The aim of this numerical experiment is to find the biaxial strain in the (110) plane at which the density of HfN (zinc blende) reaches 10.79 g/cm³, within 0.02 g/cm³, using PET-MAD-S 1.6 calculations in UPET. The setup permits computations at -1, 0, +1 and +2 %, and no further settings are included in the series.

A first calculation at 0 % gives a value of 10.90 g/cm³. As the current result is too high and stretching a crystal usually lowers its density, the search continues on the side this indicates, with +2 %. That run gives 10.67 g/cm³. Fitting a straight line to the last two results suggests a setting of about +1.0 %. The run at +1 %, which is closest to this estimate, gives 10.78 g/cm³. That is close enough to the target, so the search stops at this point, having taken three runs.